Using VASP with r2SCAN, the effective hole mass is calculated for one candidate at a time, to find which of 12 crystals of three elements has a value of 1.494 mₑ, within 0.070 mₑ. For the relaxation of the crystal structures, PBEsol was used, a different method from the one behind these values. From previous calculations, the band gap is known for all of the candidates. These values are collected in the table.

```
candidate  structure  band gap (eV)
Al3AsP2         P3m1            1.7
Mg3CdO4        P-43m            2.6
BaCeO3          Pnma            2.5
La2TiO5         Pnma            3.9
Zn5Se4S          R3m            2.0
GaB3P4         P-43m            0.6
CdFe2O4     I4_1/amd            0.8
Si3GeO8         Cmmm            4.7
BSbO4       I4_1/amd            2.2
Y3NbO7          Cmcm            3.3
CaZn5O6           R3            1.7
LaTaO4         P-4m2            2.4
```

Among crystals of three elements, a larger band gap has mostly been found together with a larger effective hole mass in earlier results, so this helped decide which candidate to try next.

For the first candidate, BaCeO3, the calculated effective hole mass is 1.182 mₑ. This is too low, so the next candidate has a larger band gap: Mg3CdO4, with 2.6 eV. It gives 1.520 mₑ. Since this lies within the tolerance, this crystal is the one being searched for.